Finding the biaxial strain in the (010) plane that gives Ta4WMo3N8 (C2/m) a target density

This search asks at which biaxial strain in the (010) plane the density of Ta4WMo3N8 (C2/m) reaches 12.959 g/cm³, within 0.020 g/cm³. PET-OMat-S calculations in UPET 0.3.1 answer it. Runs exist only at the following settings: 0, +0.75, +1.5 and +2.25 %.

Starting at +1.5 %, the calculation gives 12.712 g/cm³.

Because the value is too low and stretching a crystal usually lowers its density, the search chooses +0.75 % next. That run returns 12.834 g/cm³.

A straight line through the two latest runs hits the target at roughly -0.02 %. At 0 %, the nearest available setting, the result is 12.950 g/cm³.

With this result inside the tolerance, the search is complete.